For SnSe2 (single layer), the biaxial strain in its plane is changed until the electron affinity is 5.39 eV, within 0.01 eV. All runs are done with PBEsol in VASP 6.6.1. Only the values 0, +1.5, +3 and +6 % can be sampled in the calculations.

We start at 0 %. The result is 5.24 eV.

Run one used the outermost setting, and the value came out too low. The remaining settings are all on one side. The search moved to +1.5 %. This run gave 5.32 eV.

A linear estimate from the last two runs puts the target near +2.8 %. The closest setting is +3 %. It gives 5.39 eV.

The value is within the tolerance. No further runs are needed. The search took three runs.